The question is which of 9 crystals of space group Fmmm has a minimum optical phonon frequency of 73.9 cm⁻¹, within 3.0 cm⁻¹. The minimum optical phonon frequency is calculated with PBEsol in the unnamed code, one candidate at a time.

For each candidate, the mean nearest-neighbour distance is known from earlier calculations and appears in the following table.

| candidate | mean nearest-neighbour distance (Å) |
|---|---|
| TaW2 | 2.726 |
| Nb3W2 | 2.741 |
| TaW2Si6 | 2.617 |
| NbW2Si6 | 2.618 |
| NaAuPb | 2.962 |
| NbMoSi | 2.558 |
| V2F | 1.910 |
| Ta2F | 2.064 |
| Nb2F | 2.075 |

Within crystals of space group Fmmm, those with a larger mean nearest-neighbour distance have mostly shown a lower minimum optical phonon frequency in earlier results, and the selection follows this rule. NbMoSi comes first and gives 146.2 cm⁻¹. A value that is too high calls for a larger mean nearest-neighbour distance, so Nb3W2, whose mean nearest-neighbour distance is 2.741 Å, is calculated next, giving 73.2 cm⁻¹. With this result the crystal sought is found, and no further candidates are examined.